At which pressure does the minimum direct gap of AlAs (zinc blende) come to 2.181 eV, within 0.030 eV? The question is addressed by calculations with PBE, carried out in VASP. Calculations are available only at 0, 2, 4 and 6 GPa, so the question can be answered only for these settings.

The search begins at 2 GPa, where the result is 1.984 eV.
The value is too low. Since one run alone does not indicate the direction, a second calculation follows at 4 GPa, yielding 2.184 eV.
This lies within the tolerance, and the search ends.